In this example, the question is at which thickness of a film with (110) faces the electron affinity of GaP (zinc blende) reaches 4.9 eV, within 0.1 eV. To answer it, we run calculations with HSE06@PBE in GPAW 26.7.0. One detail to keep in mind is that the crystal structures were relaxed with PBEsol before these calculations were made. In this tutorial, the only settings we can run are 5.8, 9.6, 13.5 and 17.3 Å.

At 9.6 Å, the first run comes out at 4.2 eV.

This value is below the target, and one point alone does not show the direction to move. A second run at 17.3 Å gives 4.0 eV.

This step went in the wrong direction. Turning around, we run at 5.8 Å and get 4.8 eV.

Here the result matches the target of 4.9 eV within the tolerance, and the search ends.